Calculations with MACE-MPA-0, performed in MACE, are used to locate the pressure at which GaAlAs2 (R3m) has a mean nearest-neighbour distance of 2.4670 Å, within 0.0010 Å. Within this study, a crystal can be computed at 0, 0.5, 1, 1.5 and 2 GPa only.

Starting at 2 GPa gives a value of 2.4569 Å. It is well established that pressure usually brings the atoms closer together. As the current result was too low, the setting 1 GPa was the sensible next choice, and it returned 2.4670 Å. With this result inside the tolerance, the search is complete after two runs.